Finding the pressure at which La2AlFeO6 (Fm-3m) reaches a target volume per atom

Question: at which pressure does the volume per atom of La2AlFeO6 (Fm-3m) reach 10.911 Å³, within 0.020 Å³? Calculations with PBEsol+U in the unnamed plane-wave code answer it. Runs are possible only at 0, 2.5, 5 and 7.5 GPa.

The first run, at 0 GPa, gives 11.315 Å³.

The value so far is too high. Since pressure lowers the volume per atom, the next run uses 5 GPa. It gives 11.045 Å³.

A straight line through the last two runs reaches the target near 7.5 GPa. The nearest available setting is 7.5 GPa, which gives 10.922 Å³.

This lies within the tolerance, so the search ends after three runs.

In order of execution, the runs are as follows.

| pressure (GPa) | volume per atom (Å³) |
|---|---|
| 0 | 11.315 |
| 5 | 11.045 |
| 7.5 | 10.922 |